We search among 12 films that contain germanium for a crystal with an ionisation energy of 7.15 eV, within 0.08 eV. We calculate the ionisation energy for one candidate at a time with r2SCAN in VASP. The following table collects the band gap of each candidate as obtained in earlier calculations.

| candidate | crystal structure | film | band gap (eV) |
|---|---|---|---|
| Li2GePbS4(100) | I-42m | 6.5 Å | 2.3 |
| LaTaSiGeO8(100) | I-4m2 | 10.4 Å | 3.0 |
| GeSn(110) | zinc blende | 10.8 Å, H-capped | 0.8 |
| Tl2CdGeTe4(100) | I-42m | 12.5 Å | 1.1 |
| SiGeSnN4(010) | P2_1/m | 6.3 Å | 1.0 |
| Si2GeSnC2(010) | Cm | 3.4 Å | 1.6 |
| ZnCu2GeSe2S2(110) | Pmn2_1 | 10.0 Å | 1.3 |
| Ge4SnTe4Se(11-20) | R3m | 4.2 Å | 1.0 |
| Si2Ge2SnC(11-20) | P3m1 | 7.6 Å | 0.2 |
| Sc2GeTe3Se(010) | Imm2 | 8.7 Å | 0.5 |
| GeSnTe2(010) | Cm | 12.9 Å | 0.8 |
| BaLi2GeS4(100) | I-42m | 10.0 Å | 2.7 |

We select candidates using earlier results for films that contain germanium, in which a larger band gap mostly accompanies a higher ionisation energy.

We start with Si2GeSnC2(010) and obtain an ionisation energy of 5.18 eV.

The result lies below the target, which points to LaTaSiGeO8(100) with its larger band gap of 3.0 eV. It yields 7.15 eV.

The value matches the target of 7.15 eV within the tolerance, so this crystal ends the search after two runs.